Determination of the biaxial strain in the (0001) plane that sets the mean nearest-neighbour distance of ZrWMo2N4 (P-3m1)

The aim is to find the biaxial strain in the (0001) plane at which ZrWMo2N4 (P-3m1) has a mean nearest-neighbour distance of 2.1766 Å, within 0.0020 Å. The mean nearest-neighbour distance is calculated with PBE in Quantum ESPRESSO. The settings at which a run can be performed are -2.4, -1.2, 0, +1.2 and +2.4 %, and no intermediate values are available.

Starting point: 0 %, with a result of 2.1863 Å.
The current value is too high. Since stretching a crystal usually moves its atoms apart, the next run moves to -2.4 %, which gives 2.1670 Å.
By a linear estimate through the last two points, the target lies at about -1.2 %. The next run uses -1.2 % and yields 2.1762 Å.
The result matches 2.1766 Å within the tolerance. The search ends here.